Among 12 crystals of space group Cm, a crystal with a band gap of 0.54 eV, within 0.05 eV, is sought. The candidates are calculated individually with WC in SIESTA. All calculations start from geometries previously relaxed with r2SCAN. The candidates and their mean atomic mass, which is already known, are given below.

```
candidate     mean atomic mass (u)
Sc2Ge2Te4Se                   91.6
AlGa2InAs4                    72.6
In3SbAsP                      95.4
TaNbAsP                       94.9
Al2InB3SbAs5                  58.1
Cd5Te3Se2                    110.3
Zn5Te3Se2                     86.8
WSnO5                         54.6
Al5Ga3As8                     59.0
Al2Ga3InAs6                   69.0
Al2Ga3InP6                    47.0
Ti2Ta4WC7                     77.7
```

The selection is guided by a trend seen in earlier results for crystals of space group Cm: those with a higher mean atomic mass tend to have a smaller band gap.

The search starts with TaNbAsP, and the result is 0.00 eV. The result is too low, so a crystal with a lower mean atomic mass is taken next: Ti2Ta4WC7, with a mean atomic mass of 77.7 u. It gives 0.00 eV. Since the value falls short of the target, the next candidate has a lower mean atomic mass. This is Al5Ga3As8 (59.0 u), which yields 1.09 eV. On a linear estimate from the last two results, a mean atomic mass of roughly 68.4 u is required. The nearest remaining candidate is Al2Ga3InAs6, at 69.0 u, which yields 0.52 eV. This is the crystal that was sought, and the search ends here.